Among 12 crystals that contain gadolinium, I searched for a maximum atomic spin moment of 6.962 μB within 0.009 μB, running r2SCAN in VASP for one candidate at a time. Earlier calculations give the following volumes per atom for the candidates:

| candidate | structure | volume per atom (Å³) |
|---|---|---|
| GdInO3 | P-3m1 | 13.2 |
| GdRu2Pb2 | I4/mmm | 22.7 |
| GdC2 | I4/mmm | 14.5 |
| Gd2SeO2 | P-3m1 | 18.0 |
| Gd3InN | Pm-3m | 23.2 |
| GdInN2 | R-3m | 14.0 |
| GdZn | CsCl type | 23.0 |
| GdRu2Ge2 | I4/mmm | 17.9 |
| GdPd2P2 | I4/mmm | 16.6 |
| LiGdHg2 | Heusler | 22.6 |
| GdInO3 | P3m1 | 13.3 |
| GdIn | CsCl type | 27.2 |

Earlier results for crystals that contain gadolinium show that those with a larger volume per atom mostly have a larger maximum atomic spin moment. That guides the choice here.

I started with Gd2SeO2. Result: 6.755 μB.

Below target, so the next candidate has a larger volume per atom: GdIn at 27.2 Å³. It gives 6.968 μB.

This crystal meets the target within the tolerance. Total: two runs.